**Setting the mean nearest-neighbour distance of Si6GeSn (P-42m) by variation of share of Si replaced by Pb**

At which share of Si replaced by Pb does the mean nearest-neighbour distance of Si6GeSn (P-42m) reach 2.4569 Å, within 0.0200 Å? This is determined by calculations with PBEsol in VASP 6.6.1. Runs are possible only at the following settings: 0, 16.7, 50, 83.3 and 100 %.

Starting at 50 %, a value of 2.5502 Å is found.

Too high, but one run does not show which way to go. At 16.7 %, 2.4507 Å is obtained. This meets the target of 2.4569 Å within the tolerance. No further runs were made.